The question is which of 10 crystals that contain mercury has a band gap of 1.596 eV, within 0.060 eV. I calculate the band gap with r2SCAN in GPAW, one candidate at a time. From earlier calculations, the candidates have the following values of formation energy.

| candidate | formation energy (eV/atom) |
|---|---|
| AlInHgTe2S2 (C2) | -0.626 |
| Zn5HgTe3S3 (P3m1) | -0.597 |
| Mg3HgSe2S2 (Pmm2) | -1.232 |
| ZnCd2HgTe4 (Pm) | -0.463 |
| Mg4Hg2TeSe5 (P3m1) | -1.026 |
| HgPbSe2 (R-3m) | -0.395 |
| In2HgS4 (I-4) | -0.637 |
| NaHg (CsCl type) | -0.249 |
| AlGaCu10Hg4 (Cmmm) | 0.037 |
| Hg2Pb2TeSe3 (Fmm2) | -0.291 |

I let earlier results for crystals that contain mercury guide the choice. In those, the band gap is mostly smaller where the formation energy is higher. AlGaCu10Hg4 goes first, at 0.000 eV. The result falls short, so a crystal with a lower formation energy comes next. For In2HgS4 (-0.637 eV/atom) I get 1.557 eV. This meets the target 1.596 eV within the tolerance, and the search ends with this crystal.